Among 14 crystals that contain aluminium, one with a minimum direct gap of 2.7 eV, within 0.2 eV, was sought. Each candidate was calculated in turn with r2SCAN in the unnamed plane-wave code.

Values of the formation energy were available from earlier calculations for all candidates. They are collected in the table below.

| candidate | structure | formation energy (eV/atom) |
|---|---|---|
| Li3AlGa2Se3S3 | Cm | -1.06 |
| AlCuO2 | R-3m | -2.29 |
| AlIn4N5 | R3m | -0.31 |
| AlIn5N6 | Pmm2 | -0.30 |
| Al7Sb3As4 | R3m | -0.43 |
| LaZrAlPbO6 | F-43m | -3.08 |
| AlGa7N8 | Cm | -0.77 |
| Al2S3 | R-3c | -1.23 |
| Al3In2As3P2 | R3m | -0.52 |
| MgZrAl2O6 | R32 | -3.24 |
| Al2Ag2TeSe3 | C2 | -0.66 |
| Al5CuSe8 | F-43m | -0.91 |
| TaAlO4 | Pnc2 | -3.17 |
| AlGa2In3N6 | P3m1 | -0.44 |

Among crystals that contain aluminium, a higher formation energy mostly went with a smaller minimum direct gap in earlier results, and the search made use of this.

AlIn5N6 was taken as the first candidate. Its minimum direct gap was 0.3 eV. To raise the value, a lower formation energy was needed. AlCuO2, with a formation energy of -2.29 eV/atom, came next and gave 2.9 eV. This was the crystal that had been looked for, and the search ended after two runs.